This part asks at which strain along [001] under uniaxial stress the minimum direct gap of RbKHgO2 (I4mm) comes to 4.202 eV, with a tolerance of 0.008 eV. To answer this, calculations were run with PBE0@PBE in GPAW. For the relaxation of the crystal structures, PBE was used, a different method from the one behind these values. Only a fixed set of settings is available for the runs, namely -2.4, -1.2, 0, +1.2 and +2.4 %.

At 0 %, the first calculation gives 4.292 eV. Because the result is too high and the direction is not yet known, a second run is made at +1.2 %. This gives 4.249 eV.

From the last two runs, a straight line would reach the target near +2.5 %. Since the nearest available setting is +2.4 %, the next run uses it and gives 4.207 eV. The result is within the tolerance, so the search is complete after three runs.